Finding the thickness of a film with (110) faces at which Li2InNi (F-43m) attains a chosen mean nearest-neighbour distance

I sought the thickness of a film with (110) faces at which the mean nearest-neighbour distance of Li2InNi (F-43m) reaches 2.561 Å within 0.002 Å, using r2SCAN calculations in VASP. Calculations can be carried out only at the following settings: 4.3, 6.5, 8.7 and 10.8 Å.

The initial calculation at 8.7 Å resulted in 2.565 Å.

The result is too high, but one point cannot show the direction of change, so I added a run at 6.5 Å. This gave 2.561 Å.

The result agrees with the target within the tolerance, and the search was complete after two runs.